For 8 crystals of four elements, the task is to find one whose band gap equals 3.07 eV within 0.08 eV, by calculating the band gap of single candidates in Quantum ESPRESSO with PBEsol.

Earlier calculations provide the mean nearest-neighbour distance for every candidate, as shown below.

| candidate | mean nearest-neighbour distance (Å) |
|---|---|
| ZrHfV2Re2 (Pmma) | 2.7290 |
| LaYRu6Si4 (Pmmm) | 2.5420 |
| AlGa2InP4 (P-4m2) | 2.3869 |
| MgCd2SeS2 (Imm2) | 2.4899 |
| Sn2Sb2Te4Se (Cm) | 2.9164 |
| KLi3Nb4O12 (R3) | 1.9586 |
| AlIn2Sb2N (I-4m2) | 2.4441 |
| Cs2TaNbO6 (Pmm2) | 2.1003 |

For crystals of four elements, earlier results indicate that the band gap is mostly smaller where the mean nearest-neighbour distance is larger. The candidates are chosen on this basis. AlIn2Sb2N was calculated first and yielded 0.00 eV. Being below the target, the result points to a smaller mean nearest-neighbour distance. For Cs2TaNbO6 (mean nearest-neighbour distance 2.1003 Å), the calculation gave 1.93 eV. To bring the value up, the next pick had a smaller mean nearest-neighbour distance. It was KLi3Nb4O12, whose mean nearest-neighbour distance was 1.9586 Å, and the result was 3.09 eV. The target of 3.07 eV is thereby met within the tolerance, and this crystal is identified as the one sought.